### The defect formation energy of silicon vacancies in crystals that contain carbon and the search for a target value

The aim is to find which of 9 silicon vacancies in crystals that contain carbon has a defect formation energy of 7.185 eV, within 0.200 eV. The defect formation energy is calculated for one candidate at a time with r2SCAN in the unnamed plane-wave code.

For each candidate, the outward shift of the neighbours was already available from earlier calculations:

| candidate | crystal structure | defect | mean outward shift of neighbours (Å) |
|---|---|---|---|
| SnGeSiC | Pm | Si vacancy (next to 4 Ge), cell of 23 atoms | -0.50 |
| TaSi5C6 | P3m1 | Si vacancy (site 2 of 5), cell of 47 atoms | 0.22 |
| ZrSiC2 | P3m1 | Si vacancy (site 2 of 2), cell of 31 atoms | 0.47 |
| Si5GeC4 | Imm2 | Si vacancy (next to 2 C), cell of 29 atoms | 0.20 |
| SiC | P6_3mc | Si vacancy (site 3 of 3), cell of 47 atoms | 0.26 |
| Si6GeSnC6 | R3m | Si vacancy (site 3 of 6), cell of 41 atoms | 0.37 |
| MoSiC2 | P3m1 | Si vacancy (site 1 of 2), cell of 31 atoms | 0.20 |
| Si4GeC | P3m1 | Si vacancy (next to 1 Ge and 3 Si), cell of 23 atoms | -0.28 |
| VSiC2 | P3m1 | Si vacancy (site 1 of 2), cell of 31 atoms | 0.24 |

Among silicon vacancies in crystals that contain carbon, a larger outward shift of the neighbours has mostly come with a higher defect formation energy in earlier results. The search used this to decide which candidate to try. The Si vacancy in Si4GeC is calculated first, with a result of 2.420 eV. Since the value is too low, the next candidate is the Si vacancy in SiC, with a larger outward shift of the neighbours of 0.26 Å. Its result is 7.307 eV. This crystal meets the target within the tolerance, which ended the search after two runs.